The question here is which of 11 crystals of three elements has a minimum direct gap of 1.0 eV, within 0.2 eV. We calculate the minimum direct gap for one candidate at a time, using PBEsol in SIESTA. Structural relaxation was done beforehand with r2SCAN. For every candidate we already know the mean atomic mass, as listed below.

\begin{tabular}{lrr}
\hline
candidate & structure & mean atomic mass (u) \\
\hline
Zr3SiO8 & P-43m & 35.8 \\
Au3AsSe3 & R3c & 129.0 \\
HfTiO4 & C2/m & 48.4 \\
Li2SnF6 & P321 & 27.4 \\
Zn2CdSe3 & P6\_3mc & 80.0 \\
B2PN & Pmc2\_1 & 16.7 \\
TaSbO5 & I4mm & 54.7 \\
SrCO3 & R-3c & 29.5 \\
LuSbO3 & R-3 & 68.9 \\
K4CdAs2 & R-3m & 59.8 \\
MgZn4O5 & C2/m & 36.6 \\
\hline
\end{tabular}

In crystals of three elements, as earlier results show, the minimum direct gap mostly decreases as the mean atomic mass becomes higher. This served as our guide in the search.

1. We start with Zr3SiO8, which gives 3.8 eV.
2. To bring the value down, we take Zn2CdSe3, which has a higher mean atomic mass (80.0 u). This gives 0.9 eV.

Zn2CdSe3 gives 0.9 eV and meets the target after two runs.